The question here is at which biaxial strain in the (0001) plane the volume per atom of GaIn3Se2S2 (P3m1) reaches 27.64 Å³, within 0.09 Å³. We answer it with rev-vdW-DF2 calculations in CP2K. The list of possible settings is short: 0, +1.5, +3 and +4.5 %. Nothing outside that list can be run.

The first run is at 0 %, and it gives 27.37 Å³. The value so far is too low. We know that stretching a crystal usually gives it more volume, so the next setting should be on the side this points to. That is +1.5 %, and it gives 27.84 Å³. The settings 0 % and +1.5 % are next to each other, and the target of 27.64 Å³ falls between their results. Neither is close enough. The better of the two is +1.5 %, giving 27.84 Å³. If we join the two results with a straight line, it reaches the target at about +0.9 %.